## Strain along [111] under uniaxial stress needed for a target density in FeSi (P2_13)

Target: a density of 6.534 g/cm³ for FeSi (P2_13), within 0.006 g/cm³. Setting varied: strain along [111] under uniaxial stress. Method: PBEsol in VASP 6.6.1. The data set covers -1.6, -0.8, 0, +0.8 and +1.6 % and no other settings.

At +1.6 %, the first run gives 6.460 g/cm³. The value so far is too low. Since stretching a crystal usually lowers its density, the next run uses +0.8 %. It gives 6.489 g/cm³. Drawing a straight line through the last two results puts the target near −0.44 %. The closest setting we can use is −0.8 %. The result is 6.547 g/cm³. Since the target lies between the runs at −0.8 % and +0.8 %, we try 0 %. The result is 6.518 g/cm³. No available setting works. −0.8 % gives a result on one side of 6.534 g/cm³ and 0 % on the other. They are neighbours. Both miss the tolerance. The nearest result is 6.547 g/cm³, from −0.8 %. Interpolating between the two gives about −0.44 %.